**Searching films that contain boron for a chosen ionisation energy**

Among 8 films that contain boron, one with an ionisation energy of 7.0 eV within 0.1 eV is the goal. We compute the ionisation energy candidate by candidate with r2SCAN+rVV10 in VASP 6.6.1. A prior relaxation with r2SCAN supplies the crystal structures for these calculations.

For each candidate, earlier calculations already provide the band gap. The following table summarises these values.

```
candidate,crystal structure,film,band gap (eV)
TlBS3(010),P2_1/c,11.8 Å,2.228
InBP2(11-20),R3m,3.6 Å,1.415
AlBN2(11-20),P3m1,5.7 Å,2.814
BP(110),zinc blende,14.4 Å,0.600
BN(110),zinc blende,11.5 Å,3.060
GaBN2(11-20),P3m1,8.6 Å,2.421
AlBSb2(11-20),R3m,8.0 Å,0.575
AlBSbN(11-20),P3m1,5.1 Å,0.281
```

The choice follows a trend from earlier results for films that contain boron: those with a larger band gap mostly have a higher ionisation energy.

A calculation for BP(110), the first candidate, yields 5.7 eV.

Too low, so we pick a crystal with a larger band gap. The choice is AlBN2(11-20), at 2.814 eV, which gives 5.3 eV.

The result for AlBN2(11-20) moves away from the target, against the rule of thumb, so the band gap is not all that matters. The search goes on. Since the value is too low, the search moves to BN(110), whose band gap is larger at 3.060 eV. Its result is 6.9 eV.

This meets the target of 7.0 eV, so this crystal is the one sought.